### Target mean nearest-neighbour distance for PtP2 (Pa-3): search over biaxial strain in the (001) plane

Calculations with r2SCAN in VASP 6.6.1 are used to determine the biaxial strain in the (001) plane at which the mean nearest-neighbour distance of PtP2 (Pa-3) equals 2.2723 Å, within 0.0020 Å. Calculations are available only at the following settings: -1.5, 0, +1.5 and +3 %.

The first run, at 0 %, gives 2.2516 Å.
It is known that stretching a crystal usually moves its atoms apart. As the value was too low, the search moved to +3 %, and the result was 2.2721 Å.
This meets the target within the tolerance. In total, two runs were needed.